## Finding the strain along [100] under uniaxial stress at which Ru2Br3Cl3 (Amm2) reaches a target density of states near the Fermi level

Here the strain along [100] under uniaxial stress is varied until the density of states near the Fermi level of Ru2Br3Cl3 (Amm2) comes to 0.76 states/eV per atom, allowing 0.01 states/eV per atom either way. Each run is an r2SCAN+rVV10 calculation in VASP 6.6.1. For the structures themselves, a relaxation with rev-vdW-DF2 was done first, and these calculations start from it. Only the following settings can be run: 0, +1, +2 and +3 %.

The first run, at 0 %, gives 0.69 states/eV per atom. At an end of the range, the first value was too low. There is nothing further out to try, so the search steps inward to +2 %, where the value is 0.74 states/eV per atom. Fitting a straight line to the last two runs gives roughly +2.8 %. Taking the nearest available setting, +3 %, the result is 0.77 states/eV per atom. That falls within the tolerance around the target, which ends the search.